Using r2SCAN in VASP 6.6.1, we search for the biaxial strain in the (010) plane that gives AuTe2I (Pmma) a density of 7.53 g/cm³, within 0.03 g/cm³. The choice is limited to -3, -1.5, 0, +1.5 and +3 %, because runs were possible only at these settings.

Starting at +1.5 % gives a value of 7.37 g/cm³. Up to this point the value was too low. It is known that stretching a crystal usually lowers its density, so the search moved to 0 % and obtained 7.53 g/cm³. This is within the tolerance, so the search ended after two runs.